At which biaxial strain in the (001) plane does the mean nearest-neighbour distance of TaNbO5 (Pm) reach 1.8921 Å, within 0.0030 Å? Calculations with PET-MAD-S 1.6 in UPET 0.3.1 answer the question. Calculations are available only at -2, -1, 0, +1 and +2 %.

The calculation at 0 %, the first in the series, gives 1.9162 Å.

The value found up to this point is too high. Stretching a crystal usually moves its atoms apart, so the search moves to −2 %, where the result is 1.8914 Å.

The result is within the tolerance, and with that the search is complete after two runs.